Using MACE with MACE-MPA-0, we calculate the volume per atom of 12 crystals that contain oxygen one at a time, until one reaches 14.2 Å³ within 0.2 Å³.

For guidance, the known mean atomic mass of every candidate is listed here.

| candidate | mean atomic mass (u) |
|---|---|
| LaIn2SbO6 (R32) | 58.6 |
| CrInFeO4 (R3m) | 41.0 |
| ZnAl3GaCdO8 (R3m) | 32.6 |
| LaBi2ClO4 (P4/mmm) | 82.0 |
| LaYAl2O6 (R32) | 37.8 |
| ZrNb2Pb3O9 (Pm) | 69.5 |
| BaSrZr2O6 (R3m) | 50.3 |
| AlGa3O6 (R-3) | 33.2 |
| NaLaHf2O6 (Cmmm) | 61.5 |
| CdTiO3 (I4/mcm) | 41.7 |
| RbHf2AlO6 (P4/mmm) | 56.5 |
| Sr2TiTaO6 (P4/mmm) | 50.0 |

Guiding the search is a trend seen earlier in crystals that contain oxygen, whose members with a higher mean atomic mass mostly show a larger volume per atom.

A first run on ZnAl3GaCdO8 yields 10.5 Å³.

The value lies below the target. Next is LaIn2SbO6, whose mean atomic mass of 58.6 u is higher, and it gives 14.2 Å³.

With this result, the crystal that was looked for is found after two runs.